At which strain along [010] under uniaxial stress does the volume per atom of As2Se3 (C2/m) come to 23.90 Å³, within 0.01 Å³? This is determined with rev-vdW-DF2 in VASP 6.6.1. Calculations are available only at -2, -1, 0, +1 and +2 %.

The first run, at 0 %, gives 23.77 Å³.

+2 % is chosen next because the value is too low and stretching a crystal usually gives it more volume. It gives 23.90 Å³.

This meets the target within tolerance, which ends the search.